Using the chgnet package at the CHGNet 0.3.0 level, we search for the pressure at which the lattice parameter c of Ba2HfTiO6 (P4/mmm) equals 4.072 Å within 0.004 Å. Runs could be performed exclusively at 0, 3, 6, 9 and 12 GPa, and no intermediate settings were considered.

At 0 GPa, the first result is 4.139 Å. The value obtained so far is too high. Since pressure usually shortens the lattice parameters, the next run used 6 GPa, which gave 4.093 Å.

A linear estimate based on the last two runs places the target near 8.7 GPa. The closest available setting is 9 GPa, which yields 4.072 Å. This value lies within the tolerance, and the search therefore ends after three runs.